## The in-plane stress of MgTi4O8 (R-3m) as a function of biaxial strain in the (0001) plane

The question for MgTi4O8 (R-3m) is at which biaxial strain in the (0001) plane its in-plane stress reaches 2.4 GPa, within 0.5 GPa. We answer it with PBEsol calculations in VASP. We cannot choose the setting freely, because runs are possible only at -1.6, -0.8, +0.8 and +1.6 %.

We start at −0.8 % and obtain −2.7 GPa. Our current result is too low. We know from physics that more stretching needs more tensile stress. This points to +1.6 % as the next setting, and the calculation gives 5.0 GPa.

The linear estimate from the last two runs is about +0.79 %. The nearest available setting is +0.8 %, and there the value is 2.6 GPa. This result is close enough to the target of 2.4 GPa, and the search stops after three runs.